Here we search for the biaxial strain in the (001) plane at which the density of Ga5As4P (I-4) equals 4.88 g/cm³ to within 0.01 g/cm³, using PBE in Quantum ESPRESSO 7.5. The settings we can compute are limited to -1.5, -0.75, 0, +0.75 and +1.5 %.

We start at +1.5 %, which gives 4.80 g/cm³. With the value too low at this point, the physics helps: stretching a crystal usually lowers its density. Following that, the next setting is 0 %, which gave 4.88 g/cm³. That falls within the tolerance, which finishes the search after two runs.